For Si3Sb4 (P6_3/m), the aim is to find the strain along [1-100] under uniaxial stress at which the mean nearest-neighbour distance becomes 2.6263 Å, within 0.0004 Å. This was done with PBEsol, using VASP. Keep in mind that we can run it at -3, -1.5, 0, +1.5 and +3 %, and at no other setting.

The first setting tried was 0 %, and it gave 2.6245 Å.

Up to now the value is too low. It is known that stretching a crystal usually moves its atoms apart. Following that, the search moves on to +1.5 %, where the result is 2.6262 Å. That meets the target within the tolerance, so there was no need to go further. In all, the search used two runs.